Sought: one of 10 films with (11-20) faces with an electron affinity of 3.45 eV, within 0.04 eV. Candidates are calculated one at a time with HSE06@PBE in GPAW. The structures used here were relaxed with r2SCAN in advance. The table gives the band gap of every candidate from earlier calculations.

<table>
<tr><th>candidate</th><th>crystal structure</th><th>film</th><th>band gap (eV)</th></tr>
<tr><td>Si4GeSn(11-20)</td><td>P3m1</td><td>6.1 Å, H-capped</td><td>2.081</td></tr>
<tr><td>Li2HCl(11-20)</td><td>R-3m</td><td>8.3 Å</td><td>4.580</td></tr>
<tr><td>Al2SbP(11-20)</td><td>P3m1</td><td>18.4 Å</td><td>1.293</td></tr>
<tr><td>ZnBeCdSe3(11-20)</td><td>P3m1</td><td>5.9 Å</td><td>2.907</td></tr>
<tr><td>CsSbF6(11-20)</td><td>R-3</td><td>11.3 Å</td><td>7.850</td></tr>
<tr><td>CdPbSeS(11-20)</td><td>P3m1</td><td>4.1 Å</td><td>1.433</td></tr>
<tr><td>MgCdS2(11-20)</td><td>R-3m</td><td>3.8 Å</td><td>2.494</td></tr>
<tr><td>MgCdSe2(11-20)</td><td>R3m</td><td>10.8 Å</td><td>2.668</td></tr>
<tr><td>CdGeO3(11-20)</td><td>R-3c</td><td>7.9 Å</td><td>2.445</td></tr>
<tr><td>Zn2BeS3(11-20)</td><td>P3m1</td><td>5.5 Å</td><td>3.560</td></tr>
</table>

Among films with (11-20) faces, those with a larger band gap have mostly had a smaller electron affinity in earlier results, and the search uses this.

Al2SbP(11-20) is calculated first and gives 3.63 eV. This is too high, so the next candidate has a larger band gap: CdPbSeS(11-20), with 1.433 eV. It gives 4.14 eV. CdPbSeS(11-20) gives a result further from the target, contrary to the rule of thumb. So more than band gap matters. A value that is too high calls for a larger band gap, so ZnBeCdSe3(11-20), whose band gap is 2.907 eV, is calculated next, giving 3.50 eV. The value lies above the target, so Zn2BeS3(11-20) is chosen for its larger band gap, 3.560 eV. It yields 3.43 eV. That is close enough to the target, and this crystal is the one looked for.